Our task is to find a crystal. It should have a band gap of 3.747 eV, within 0.100 eV. The candidates are 11 crystals of space group P6_3/mmc, and we calculate them one by one with AM05 in VASP. Keep in mind how the structures were prepared. They were relaxed earlier with PBEsol.

The mean atomic mass does not need to be calculated. The table below gives it for every candidate.

```
candidate	mean atomic mass (u)
SiGe	50.4
Au2Si	140.7
VMo2N	64.2
SrTiO3	36.7
NaNbS2	45.0
SiO2	20.0
SrHfO3	62.8
Ba3Nb2PbO9	63.3
RbZrBr3	83.3
SrZrO3	45.4
Au2Ge	155.5
```

Here is a useful pattern from earlier results. Among crystals of space group P6_3/mmc, the band gap is mostly smaller when the mean atomic mass is higher. This guides the search.

Our first choice is Au2Si. For it we obtain 0.000 eV.

The value lies below the target. The next candidate should have a lower mean atomic mass. SrHfO3 has 62.8 u, and it gives 3.681 eV.

Here we have found the crystal we were looking for. No more candidates need checking.